Which of 9 crystals of four elements had a transverse speed of sound of 1.15 km/s, to within 0.08 km/s, was determined by calculating one candidate at a time with AM05 in VASP 6.6.1.

Earlier calculations had already given the volume per atom of every candidate. These values were as follows.

<table>
<tr><th>candidate</th><th>volume per atom (Å³)</th></tr>
<tr><td>Mg2AlCuSe4 (I-42m)</td><td>23.8</td></tr>
<tr><td>ScGaCu2O4 (P-3m1)</td><td>11.8</td></tr>
<tr><td>Cd2PbSe2S (P-3m1)</td><td>23.5</td></tr>
<tr><td>Ca3Ag3AsP2 (P-62m)</td><td>19.7</td></tr>
<tr><td>Ba2TiSnO6 (Fm-3m)</td><td>13.3</td></tr>
<tr><td>Cs2YAgCl6 (Fm-3m)</td><td>30.6</td></tr>
<tr><td>Sr2TiPbO6 (P4/mmm)</td><td>13.7</td></tr>
<tr><td>GaInCu2O4 (P-3m1)</td><td>12.3</td></tr>
<tr><td>Cs2YAgI6 (Fm-3m)</td><td>43.3</td></tr>
</table>

In earlier results for crystals of four elements, those with a larger volume per atom had mostly shown a lower transverse speed of sound. The candidates were selected on this basis. The search started with Mg2AlCuSe4, for which the result was 2.27 km/s. This was too high, so a crystal with a larger volume per atom came next: Cs2YAgCl6, with 30.6 Å³. It gave 1.45 km/s. Since the value was above the target, the search moved to a larger volume per atom with Cs2YAgI6, at 43.3 Å³, which gave 1.16 km/s. With this result, the crystal that had been sought was found after three runs.